We're looking through 10 crystals that contain manganese for a density of 5.2 g/cm³, with a tolerance of 0.2 g/cm³. The density of each candidate is calculated with PBE in the unnamed plane-wave code as we go.

What we have to start with is the mean atomic mass of each one:

```
candidate	structure	mean atomic mass (u)
Li4MnFe3As4O16	Pm	29
TiVMn2O6	R3	30
MnPtF6	R-3	46
MnS	R-3m	43
Mn2SiGe	P2_1	53
MnO2	P4_2nm	29
Na6MnCl8	Fm-3m	32
MnInNi2	Heusler	72
MnHgO3	cubic perovskite	61
MnFe2Co	P2/m	56
```

We can lean on earlier results here. For crystals that contain manganese, a higher mean atomic mass mostly comes with a higher density. The first candidate is MnInNi2, and it gives 8.6 g/cm³. That is too high, so a crystal with a lower mean atomic mass comes next: MnPtF6, with a mean atomic mass of 46 u. It gives 5.2 g/cm³. So this is the crystal we were looking for.